**Finding the biaxial strain in the (001) plane that gives Cd2TeSe (P-4m2) the wanted volume per atom**

Which biaxial strain in the (001) plane gives Cd2TeSe (P-4m2) a volume per atom of 31.93 Å³, within 0.08 Å³? Calculations with PW91 in Quantum ESPRESSO 7.5 settle this. The workflow accepts only -4.5, -3, -1.5 and 0 % as settings, so the answer has to come from this list.

We begin with 0 %, which gives 32.90 Å³. The current value is too high. Physics tells us that stretching a crystal usually gives it more volume. On that basis we pick −3 % next and get 32.16 Å³. A straight line through the last two points meets the target at roughly −3.9 %. At −4.5 %, the nearest setting, we get 31.76 Å³. Our runs at −4.5 % and −3 % enclose 31.93 Å³, but both miss it by more than the tolerance, and no setting lies between them. We therefore report −4.5 % as the closest, with 31.76 Å³. A linear estimate places 31.93 Å³ at about −3.9 %.